# Matching a target elastic constant C13 in ScInN2 (R3m) by varying the biaxial strain in the (0001) plane

This search looks for the biaxial strain in the (0001) plane that brings the elastic constant C13 of ScInN2 (R3m) to 85.71 GPa, with a tolerance of 0.90 GPa, using PBEsol calculations run in Quantum ESPRESSO. The calculations are restricted to the following settings: -1.6, -0.8, 0, +0.8 and +1.6 %.

We begin at +1.6 %, which yields 81.15 GPa.

The starting setting was at one end of the range, and the value it produced is too low. This leaves only settings on one side to try. We therefore continue with 0 %, which yields 90.42 GPa.

From a straight line through the latest two values, the target falls at roughly +0.81 %. Running the nearest setting, +0.8 %, gives 85.76 GPa.

This is within the tolerance, and the search ends with three runs in total.